Question: which of 9 aluminium-doped crystals has a substitution energy of 1.1 eV, within 0.1 eV? We calculate the substitution energy one candidate at a time, using PBEsol in GPAW. The change in volume per atom of every candidate is already known from earlier calculations. Here they are.

\begin{tabular}{lrrr}
\hline
candidate & crystal structure & defect & change in volume (\%) \\
\hline
SiPbC2 & P-4m2 & Al-doped, cell of 32 atoms & -2.40 \\
Ru4Si3Ge & R3 & Al-doped, cell of 32 atoms & -0.24 \\
Cu2ZnSnSe4 & I-4 & Al-doped, cell of 32 atoms & -1.76 \\
In2HgSe4 & I-4 & Al-doped, cell of 35 atoms & -0.06 \\
SnC & wurtzite & Al-doped, cell of 36 atoms & -1.35 \\
Si5GeN8 & I-4 & Al-doped, cell of 28 atoms & 1.52 \\
KCd13 & Fm-3c & Al-doped, cell of 28 atoms & -1.01 \\
Cu2ZnSnS4 & I-42m & Al-doped, cell of 32 atoms & -1.79 \\
SrZn2P2 & P-3m1 & Al-doped, cell of 30 atoms & 0.40 \\
\hline
\end{tabular}

Earlier results for aluminium-doped crystals show a trend. Those with a larger change in volume per atom mostly have a higher substitution energy. We use this to guide the choice.

The search begins with Al-doped Ru4Si3Ge, which gives -0.5 eV.

This is too low. So we pick a crystal with a larger change in volume per atom: Al-doped Si5GeN8, at 1.52 %. It gives 1.2 eV.

The result is close enough to the target. So this crystal is the one we wanted.